## Target lattice parameter c for ZrNbPb2O6 (P4/mmm): search over pressure

This search targets a lattice parameter c of 4.16 Å, within 0.01 Å, for ZrNbPb2O6 (P4/mmm), varying the pressure. All runs use SevenNet-l3i5 in SevenNet 0.13.0. Runs can be performed at 0, 4, 8 and 12 GPa, and at no other setting.

Run 1 is made at 12 GPa and gives 4.07 Å. It is known that pressure usually shortens the lattice parameters. As the value was too low, the search moved to 8 GPa, and the result was 4.10 Å. A straight line through the last two runs reaches the target at about 0.0 GPa. The nearest available setting is 0 GPa, which gives 4.16 Å. The result agrees with the target of 4.16 Å within the tolerance, so no further runs were made.